**Tuning the volume per atom of MoP (WC type) by biaxial strain in the (0001) plane**

The question here concerns MoP (WC type): for what biaxial strain in the (0001) plane is its volume per atom equal to 14.058 Å³, within 0.020 Å³? I address it with PBE, as implemented in VASP 6.6.1. Calculations are available only at the following settings: -2.4, -1.6, -0.8 and 0 %.

The run at 0 %, with which I began, gives 14.534 Å³. The value so far is too high. Since stretching a crystal usually gives it more volume, I move to -0.8 %, which gives 14.373 Å³. From the last two runs, a linear estimate puts the target at roughly -2.37 %. At -2.4 %, the nearest available setting, the result is 14.063 Å³. This lies within the tolerance of the target, so I end the search here, after three runs.